In this exercise we ask at which strain along [100] under uniaxial stress the effective hole mass of Si3GeC2 (Cmc2_1) reaches 0.592 mₑ, within 0.006 mₑ. We answer the question with r2SCAN calculations in VASP 6.6.1. The set of possible settings is fixed: runs can be made at -0.5, 0, +0.5 and +1 %, but not at any other value.

As a starting point we take 0 %, and the result is 0.553 mₑ. Because the result is too low and a single run says nothing about the direction, we add a run at -0.5 %. The result is 0.545 mₑ. Because the result moved away from the target, we switch to the opposite side and run at +0.5 %, which gives 0.595 mₑ. This lies within the tolerance of the target, so the search ends here. For an exact value of 0.592 mₑ, interpolation between the runs gives a setting of about +0.464 %.